To find the pressure at which Al4SbAs3 (R3m) attains a lattice parameter c of 39.57 Å, within 0.06 Å, we performed a series of r2SCAN calculations with VASP 6.6.1. Since runs are possible only at 0, 2, 4 and 8 GPa, the answer is restricted to these values.

We began at 0 GPa, where the calculation yields 40.27 Å.
It is known that pressure usually shortens the lattice parameters. As the current result was too high, this pointed to 2 GPa as the next setting, and the run there gave 39.92 Å.
A straight line through the last two results reaches the target at about 4.0 GPa. The nearest available setting is 4 GPa, which gives 39.61 Å.
This is close enough to the target of 39.57 Å to fall within the tolerance, which ended the search.

All calculations referred to in the preceding paragraphs are gathered in the table below, listed chronologically.

| pressure (GPa) | c (Å) |
|---|---|
| 0 | 40.27 |
| 2 | 39.92 |
| 4 | 39.61 |